Which of 10 crystals that contain titanium has a bulk modulus of 191.5 GPa, within 6.0 GPa? Candidates are run in turn with LDA in SIESTA 5.4.2. Table of volumes per atom for all candidates, taken from earlier calculations:

| candidate | structure | volume per atom (Å³) |
|---|---|---|
| TiTeSe | P3m1 | 22.6 |
| HfTiB2 | P2_1/m | 11.3 |
| HfTiS4 | P-3m1 | 19.0 |
| TiAs | rock salt | 16.6 |
| TiSnSe3S | Cm | 22.5 |
| TiNiSn | half-Heusler | 16.5 |
| Ba2TiSnO6 | Fm-3m | 13.1 |
| TiS2 | P6_3/mmc | 17.7 |
| TiZn3 | Cu3Au type | 13.5 |
| TiO2 | Fd-3m | 23.8 |

In earlier results for crystals that contain titanium, volumes per atom and bulk moduli mostly moved in opposite directions: a larger volume per atom, a lower bulk modulus. This trend guides the selection here. First candidate: TiTeSe. Calculated bulk modulus: 47.8 GPa. The value falls short of the target. Next is Ba2TiSnO6, which has a smaller volume per atom (13.1 Å³). Result: 178.1 GPa. Fitting a straight line to the last two results gives a volume per atom near 12.1 Å³. HfTiB2, with 11.3 Å³, is closest among those left and returns 222.5 GPa. Search closed without a match. From the results so far and the rule guiding the search, the wanted crystal should have a volume per atom between 11.3 Å³ and 13.1 Å³, yet none of the untried candidates falls in that range. The closest result was that of Ba2TiSnO6, at 178.1 GPa.